At which strain along [100] under uniaxial stress does the band gap of BiI (C2/m) come to 0.458 eV, within 0.005 eV? Calculations with LDA, run in CP2K, are used to settle this. Calculations are limited to a fixed set of settings, namely 0, +1, +2 and +3 %.

Starting at 0 %, the workflow obtains 0.416 eV.

With the starting setting at the edge of what is available and its result below the target, the search can only proceed in one direction. It moves to +2 %, where the calculation returns 0.485 eV.

The linear estimate from the last two runs is about +1.2 %. Taking the nearest available setting, +1 %, the calculation gives 0.455 eV.

This result lies within the tolerance around the target of 0.458 eV, so the search stops here after three runs.